This workflow searches for the share of In replaced by Ga that brings the band gap of InP (zinc blende) to 1.376 eV (tolerance 0.050 eV). Each run is an LAK calculation in VASP. Only the settings 0, 25, 50, 75 and 100 % are available for runs in this workflow.

The first run, at 100 %, gives 2.290 eV.

The first run used a setting at the end of the available range, and its result was too high. Only settings on one side therefore remain, and the next to try is 50 %, which gives 1.611 eV.

A straight line through the last two runs reaches the target at about 33 %. The nearest available setting is 25 %, which gives 1.506 eV.

The last step went the right way but not far enough, so the next run is at 0 %. It gives 1.351 eV.

That is within the tolerance of the target value, and no further runs are needed.

Interpolated between runs, the exact value of 1.376 eV corresponds to about 4.0 %.